The aim was to identify, among 13 crystals of space group I-42d that contain selenium, a crystal whose lattice parameter a equals 5.8174 Å to within 0.0200 Å. Calculations at the PET-OMAD-S level were run with UPET 0.3.1 for one candidate at a time.

The following table lists the candidates together with their known mean atomic mass.

| candidate | mean atomic mass (u) |
|---|---|
| LiGaSe2 | 59 |
| InAgSe2 | 95 |
| TlAgSe2 | 118 |
| Hg2TeSe | 152 |
| SiSe2 | 62 |
| Zn2SeS | 60 |
| CuAsSe2 | 74 |
| LiAlSe2 | 48 |
| LiTlSe2 | 92 |
| GaAgSe2 | 84 |
| AlCuSe2 | 62 |
| Mg2TeSe | 64 |
| AlAuSe2 | 95 |

For crystals of space group I-42d that contain selenium, it was found earlier that the lattice parameter a is mostly larger where the mean atomic mass is higher. This trend is used in selecting candidates.

Hg2TeSe was calculated first, yielding a lattice parameter a of 6.3315 Å. The value exceeds the target. Accordingly, LiTlSe2, whose mean atomic mass is lower at 92 u, was calculated next and yielded 5.9707 Å. A linear estimate from the last two results indicated a mean atomic mass of about 67 u. The nearest remaining candidate, Mg2TeSe (64 u), yielded 6.1845 Å. Contrary to the rule of thumb, the result for Mg2TeSe departed from the target. The mean atomic mass alone is thus insufficient as a guide, and the search was continued. Since the last result was too high, a candidate with a lower mean atomic mass was taken. For LiAlSe2 (48 u), 5.8350 Å was obtained. The target of 5.8174 Å is thus met within the tolerance, and the search is concluded after four runs.